**Effect of biaxial strain in the (001) plane on the volume per atom of ZrTiSi2Ge2 (F222), with a target value in view**

At which biaxial strain in the (001) plane does the volume per atom of ZrTiSi2Ge2 (F222) reach 16.407 Å³, within 0.040 Å³? I answer this with PBEsol calculations in SIESTA. Runs are available at -1.5, -0.75, 0, +0.75 and +1.5 % and at no other settings.

The first run, at 0 %, gives 16.007 Å³.

So far the result is too low. Because stretching a crystal usually gives it more volume, the next run used +1.5 %. It gives 16.423 Å³.

That is within the tolerance, so the search ends here.